The task is to find the biaxial strain in the (10-10) plane at which ZnAlAsS (R3m) has a maximum zone-centre phonon frequency without LO shift of 386.71 cm⁻¹, within 1.00 cm⁻¹. Calculations with PBEsol in the unnamed code provide the answer. Only the settings 0, +1, +2 and +3 % are available for runs.

The search begins at 0 %, which gives 405.51 cm⁻¹. The first value is too high, and the setting behind it already lies at the edge of the range. The remaining candidates all lie on one side, and +1 % comes next. It yields 396.43 cm⁻¹. Drawing a straight line through the last two results puts the target near +2.1 %. The run at +2 %, the nearest setting, gives 387.28 cm⁻¹. The value is within the tolerance, and the search ends after three runs.